# A worked example: share of O replaced by P and the distance to the site's neighbours of Mg2CdO3 (C2/m)

Here we search for one setting. What share of O replaced by P brings the distance to the site's neighbours of Mg2CdO3 (C2/m) to 2.55 Å? We accept any result within 0.02 Å. The runs use VASP 6.6.1 with PBEsol. We can only run the calculation at a fixed set of settings. These are 0, 5.56, 8.33 and 16.67 %.

The first run is at 16.67 %. It gives 2.68 Å. The first run sat at the edge of the available settings. Its result was too high, so every remaining candidate lies on one side. We try 8.33 % and get 2.55 Å. The result lies within the tolerance. The search is over after two runs.